The biaxial strain in the (010) plane is adjusted until the density of W3MoSi7Ge (Pm) lies within 0.020 g/cm³ of 9.477 g/cm³. Each run uses r2SCAN as implemented in VASP 6.6.1. Runs could be carried out at -3, -2, -1 and 0 % and at no other setting.

At 0 %, the result is 9.310 g/cm³. It is known that stretching a crystal usually lowers its density. With the current value too low, this fixes the side on which the next setting lies. The run at -2 % gave 9.634 g/cm³.

Following a straight line through the two latest results, the target should lie near -1.0 %. The run is made at -1 % and yields 9.473 g/cm³. This result lies within the tolerance, so the search ends here.